# Search over biaxial strain in the (001) plane for a given density of Fe2Ni3Pd3 (Pm)

For Fe2Ni3Pd3 (Pm), the biaxial strain in the (001) plane is varied until the density is within 0.020 g/cm³ of 10.314 g/cm³. The runs use PBEsol in VASP. No runs can be made at settings other than -1.5, -0.75, 0, +0.75 and +1.5 %.

The search begins at 0 %, which gives 10.222 g/cm³. The last result is too low. Given that stretching a crystal usually lowers its density, the search moves to -1.5 %. This setting yields 10.417 g/cm³.

The last two runs define a straight line that meets the target at about -0.71 %. Running at the nearest available setting, -0.75 %, gives 10.321 g/cm³. This is within the tolerance, and the search ends here.